We had 11 crystals that contain cobalt and wanted one with a net spin moment per atom of 1.67 μB, give or take 0.06 μB. Each candidate took its own rVV10 calculation in VASP, one after the other. Before any of this, the crystal structures had been relaxed with PBEsol.

Earlier calculations had already given us the density of states near the Fermi level of all the candidates. They are listed here.

```
candidate,structure,DOS within 0.2 eV of the Fermi level (states/eV per atom)
Co4Pt5,I4/mmm,1.00
Fe2Co3Ni2Pt,Pmmm,0.78
Al4CoNi2Ru,Pmmm,0.35
MnFe2Co3Ni2,Pmmm,1.08
TiCo,P-3m1,1.37
CoGe,P-3m1,0.85
MnFe2Co,Cmmm,1.38
MnAl2Co,P4/mmm,0.65
AlCo2Cu2,Imm2,0.66
CoAu2Pd3Sn2,Pmm2,0.64
ThCo2Si2,I4/mmm,0.71
```

For crystals that contain cobalt, earlier results suggested that when the density of states near the Fermi level was higher, the net spin moment per atom was mostly larger too. That steered the choice. The first candidate was CoGe, and its net spin moment per atom came out as 0.68 μB. With the result below the target, we chose TiCo, which had a higher density of states near the Fermi level at 1.37 states/eV per atom, and got 0.68 μB. Since the result was below the target, we moved to a higher density of states near the Fermi level and took MnFe2Co (1.38 states/eV per atom), which gave 1.70 μB. That matched the target of 1.67 μB, and the search ended after three runs.